Which of 12 crystals of three elements has a bulk modulus of 287.80 GPa, within 9.00 GPa? We calculate the bulk modulus one candidate at a time with MACE-MPA-0 in MACE 0.3.16.

The table below lists the volume per atom for each candidate, taken from earlier calculations.

```
candidate	structure	volume per atom (Å³)
HfCoSi	half-Heusler	15.91
Ti3CN2	C2/c	9.68
MgGeN2	P3m1	12.50
Sn4Se3S	Pm-3m	27.10
Mg4Zn3O7	C2/m	9.88
Al4AsP3	P-43m	21.29
TaNb2N5	Cmc2_1	13.11
SrLaSn8	Amm2	28.63
TiIrO4	P2_1/c	10.09
SnPb3Te4	Cmmm	34.76
GaSbO4	P3_121	16.10
CsPt2S3	R-3m	27.59
```

We choose candidates with one rule in mind: in earlier results for crystals of three elements, those with a larger volume per atom mostly had a lower bulk modulus. First up is MgGeN2, which gives 129.12 GPa. The result is below the target, which points to a crystal with a smaller volume per atom. For Ti3CN2, with a volume per atom of 9.68 Å³, the value obtained is 284.23 GPa. This is the crystal we were looking for, so the search ends here.